## Target band gap of BN (P-6m2): determination of the number of layers

Target: a band gap of 4.93 eV for BN (P-6m2), within 0.01 eV, set by number of layers. Runs use r2SCAN+rVV10 in VASP 6.6.1. Settings other than 1, 2, 3 and 5 layers are not available.

A first run at 3 layers yields 4.99 eV.

Too high. One run gives no direction, so a second is made at 5 layers: 4.93 eV. This meets the target within the tolerance, and no further runs are needed.